# Biaxial strain in the (001) plane required for a target strain normal to the plane in GeSn (zinc blende)

The aim is to find the biaxial strain in the (001) plane at which the strain normal to the plane of GeSn (zinc blende) reaches 2.7 %, within 0.3 %. This is determined from r2SCAN calculations in GPAW 26.7.0. Only the following settings can be computed: -3, -1.5, +1.5 and +3 %.

Starting at +3 %, the result is -2.6 %. The next run uses +1.5 % and gives -1.3 %. It was chosen because the value so far is too low and a crystal that is stretched in a plane usually gets thinner across it. A straight line through the last two runs reaches the target at about -3.1 %. The nearest available setting is -3 %, which gives 2.5 %. The value falls inside the tolerance, which ends the search.